Here we search 9 crystals that contain scandium for a minimum direct gap of 1.901 eV, to within 0.100 eV. Each candidate is calculated in turn with vdW-DF-C09, using SIESTA.

Each candidate's mean atomic mass is already available. Here they are.

| candidate | mean atomic mass (u) |
|---|---|
| Sc2GeSb2Se7 (P-3m1) | 79.9 |
| Sc2GeSb2S7 (P-3m1) | 52.5 |
| ScAlCu2O4 (P2/m) | 32.9 |
| Mg2ScTaO6 (Fm-3m) | 37.1 |
| ScBiO3 (R3c) | 60.4 |
| LaScB2O6 (R-3) | 30.1 |
| CsScSe2 (R-3m) | 84.0 |
| ScSb3Te5Se (Pm) | 112.7 |
| ScTaPb2O6 (Fm-3m) | 73.6 |

Among crystals that contain scandium, a higher mean atomic mass has mostly gone with a smaller minimum direct gap in earlier results. That is used here to pick candidates.

First up is LaScB2O6, which gives 4.791 eV.

The result is above the target. Moving to a higher mean atomic mass, we try CsScSe2 (84.0 u), which gives 1.954 eV.

This is the crystal we were looking for, found after two runs.